At which pressure does the minimum optical phonon frequency of ZnCdSe2 (P3m1) come to 39.21 cm⁻¹, give or take 0.70 cm⁻¹? We answer this with PET-MAD-S 1.6 runs in UPET 0.3.1. The available settings are limited to 0, 2, 4 and 6 GPa, and the answer must be sought among these.

At 0 GPa the first run comes out at 43.79 cm⁻¹. Since the first run already used an extreme setting and its value was too high, the search can only move one way. 4 GPa is next and gives 35.15 cm⁻¹. From a straight line through the two latest results, the target should be near 2.1 GPa. At 2 GPa, the closest option, the result is 39.63 cm⁻¹. That meets the target: 2 GPa gives 39.63 cm⁻¹, after three runs.